**Screening crystals of space group Cm that contain germanium by effective hole mass**

Target: an effective hole mass of 0.132 mₑ, within 0.030 mₑ. Candidates: 8 crystals of space group Cm that contain germanium. Each is calculated in turn with LDA in CP2K. The crystal structures were relaxed beforehand with PBEsol.

From earlier calculations, the band gap is known for every candidate:

```
candidate   band gap (eV)
Zn3In2GeO8            0.7
SiGe                  0.5
Si9Ge                 0.5
MgGe2PbN4             1.0
Ge3TeSeS              0.3
Mg2GeS2O2             0.9
MgGe2SnN4             0.7
Si5Ge7                0.5
```

For crystals of space group Cm that contain germanium, earlier results link a larger band gap to a larger effective hole mass in most cases, which helps pick the next candidate.

For Mg2GeS2O2, the first candidate, the effective hole mass comes out as 0.559 mₑ. The result exceeds the target, so a crystal with a smaller band gap follows. MgGe2SnN4, with 0.7 eV, gives 0.785 mₑ. The result for MgGe2SnN4 moved away from the target, against the rule of thumb. So the band gap is not all that counts. The search continues. Since the value is too high, SiGe is tried next for its smaller band gap of 0.5 eV. It gives 0.143 mₑ. A match. Search finished after three runs.